Target: a band gap of 1.867 eV for MgZnSeS (Pmm2), within 0.010 eV. Variable: biaxial strain in the (010) plane. Method: PBE in GPAW. Only the following settings are available: 0, +0.8, +1.6 and +2.4 %.

First run: 0 %, giving 1.980 eV. The first run used a setting at one end of the range. Its result was too high. Only settings on one side remain. The next run uses +0.8 % and gives 1.958 eV. Not far enough yet. Continuing in the same direction, the run at +2.4 % gives 1.760 eV. A straight line through the last two runs reaches the target at about +1.54 %. The nearest available setting is +1.6 %. It gives 1.860 eV. The tolerance is met. The search stops here.